Here the biaxial strain in the (0001) plane is varied until the volume per atom of Al3InAsN3 (P3m1) comes to 14.8 Å³, allowing 0.1 Å³ either way. Each run is a PBEsol calculation in VASP. Only the following settings can be run: 0, +1, +2 and +3 %.

A first run at 0 % comes out at 14.2 Å³. So far the result is too low, and because stretching a crystal usually gives it more volume, the search moves to +2 %. That run gives 14.6 Å³.

The linear estimate from the last two runs is about +3.0 %. The nearest setting I can use is +3 %, and it gives 14.8 Å³. That counts as a match for the target, and the search is finished after three runs.

For reference, the table below lists every run from above in the order they were run.

```
strain (%)  volume per atom (Å³)
0                           14.2
2                           14.6
3                           14.8
```